## Setting the volume per atom of FeNi (P4/mmm) by biaxial strain in the (001) plane

For FeNi (P4/mmm), we look for the biaxial strain in the (001) plane that brings the volume per atom to 10.55 Å³, to within 0.02 Å³, using PBEsol calculations in VASP. Runs can be done only at -2, -1, 0, +1 and +2 %, and at no other settings.

The first run, at 0 %, gives 10.78 Å³. The value so far is too high. Since stretching a crystal usually gives it more volume, the next run uses -2 %, which gives 10.55 Å³. This is close enough to 10.55 Å³, and the search ends.